## Solving for biaxial strain in the (110) plane: the mean nearest-neighbour distance of Mo3Si (Pm-3n)

We look for the biaxial strain in the (110) plane that brings the mean nearest-neighbour distance of Mo3Si (Pm-3n) to 2.478 Å within 0.002 Å, using PBEsol in VASP. Runs are possible at -3, -2, -1 and 0 %, and at no other setting.

At 0 %, the first calculation yields 2.503 Å.

We know that stretching a crystal usually moves its atoms apart. With the current value too high, this points to -2 %, which yields 2.477 Å.

That is close enough to the target 2.478 Å, and the search ends. It takes two runs in total.

Interpolating between the runs, exactly 2.478 Å would occur at about -1.92 %.